**Reaching a target volume per atom in Si2GeC (P-4m2) through the strain along [110] under uniaxial stress**

The question is at which strain along [110] under uniaxial stress the volume per atom of Si2GeC (P-4m2) reaches 15.52 Å³, within 0.01 Å³. I answered it with LAK calculations in VASP. We can run the calculations at -1, 0, +1 and +2 % and at no other setting.

The first run, at +1 %, gives 15.61 Å³. So far the value is too high. The next setting follows from the fact that stretching a crystal usually gives it more volume, which points to −1 %. Its result is 15.44 Å³.

A linear estimate from the last two points puts the target near −0.1 %. The closest setting that can be run is 0 %, and it gives 15.52 Å³. That result is within the tolerance of the target, which ends the search.